Using PET-MAD-S 1.6 in UPET, we search for the pressure at which the mean nearest-neighbour distance of AlGa2InSb2As2 (Cm) lies within 0.001 Å of 2.536 Å. The setting cannot be varied freely here, because results can be obtained at 0, 0.5, 1 and 2 GPa and at no other values.

Starting at 2 GPa, we find 2.508 Å.
At this stage the value is too low. It is known that pressure usually brings the atoms closer together, and so the setting 1 GPa should bring the value closer to the target. The run gives 2.522 Å.
Drawing a straight line through the last two results, we expect the target near 0.00 GPa. We therefore run at 0 GPa, the closest setting available, and obtain 2.536 Å.
This is within the tolerance of the target, so the search ends here.

For reference, every run from this exercise is collected in the following table in the order it was carried out.

| pressure (GPa) | mean nearest-neighbour distance (Å) |
|---|---|
| 2 | 2.508 |
| 1 | 2.522 |
| 0 | 2.536 |